For Sb6Te8S (single layer), the minimum direct gap depends on the biaxial strain in its plane. The search seeks a minimum direct gap of 0.817 eV, within 0.001 eV. The calculations use Quantum ESPRESSO 7.5 with PBEsol. The possible settings are 0, +0.8, +1.6 and +2.4 %. Values between them were not calculated.

The first run is made at 0 %. The result is 0.820 eV. A result that is too high at an extreme setting leaves settings on one side only. The search therefore continued with +1.6 %. This run gave 0.725 eV. The target lies between the results at 0 % and +1.6 %. The next run is at +0.8 %, between the two. It gives 0.817 eV. The result lies within the tolerance. No further runs were needed.